The aim is to find, by calculation with PW91 in VASP, the pressure for which the Drude plasma energy of Cu (fcc) equals 9.03 eV within 0.01 eV. Calculations are available at 0, 1.5, 3 and 4.5 GPa and at no other settings.

A first calculation is made at 4.5 GPa and returns 9.07 eV. Too high a value from the first run, made at the end of the available range, leaves only one direction open. The next run therefore uses 1.5 GPa and gives 8.99 eV.

The linear estimate from the last two runs is about 3.0 GPa, and the nearest available setting, 3 GPa, yields 9.03 eV. The target of 9.03 eV is thereby met within the tolerance, after three runs in all.